### The band gap of Li2BrCl (P3m1) as a function of biaxial strain in the (0001) plane

This section reports on a search for the biaxial strain in the (0001) plane at which Li2BrCl (P3m1) attains a band gap of 7.793 eV, with a tolerance of 0.006 eV. All runs use G0W0@PBEsol in VASP. The geometries were not relaxed in the present calculations. They had been relaxed earlier with PBEsol. The available settings are limited to -1, 0, +1 and +2 %, and calculations at intermediate values are not possible.

The initial run was made at 0 % and produced 7.719 eV. To determine the direction of change, given that the value is too low, a second run was made at +2 %. It produced 7.793 eV. The result is within the tolerance, so no further runs are required.